## Locating a target lattice parameter a for AlGa7N8 (Cm) by varying the pressure

Calculations with VASP, using PBEsol, are employed to determine the pressure at which the lattice parameter a of AlGa7N8 (Cm) equals 21.0980 Å to within 0.0100 Å. Calculations are, however, available only at 0, 2, 4, 6 and 8 GPa, so the answer must be drawn from these settings alone.

At 0 GPa, the calculation yields 21.3671 Å. 2 GPa is the setting taken next. The reasoning is straightforward: the value is at present too high, and pressure usually shortens the lattice parameters. At 2 GPa the calculation gives 21.2946 Å. On a linear estimate, the target should be met at approximately 7.4 GPa. The closest setting on offer is 8 GPa, and there the result is 21.0939 Å. As this is within the tolerance of the target, the search is complete, having required three runs in all.